### The pressure at which H2C6S2I2O (P-1) reaches a target volume per atom

Which pressure yields a volume per atom of 14.2 Å³ (within 0.2 Å³) for H2C6S2I2O (P-1)? We answer with r2SCAN+rVV10 calculations in the unnamed code. Runs are possible at 0, 2, 4 and 8 GPa, and at no other setting.

We begin with 0 GPa. The result is 16.6 Å³. The current result is too high. We use the fact that pressure lowers the volume per atom and choose 2 GPa as the next setting. This run gives 15.1 Å³. Through the last two results, a straight line hits the target near 3.2 GPa. At 4 GPa, the nearest setting we can use, we get 14.2 Å³. We accept this result, since it falls within the tolerance around the target 14.2 Å³. The search ends after three runs.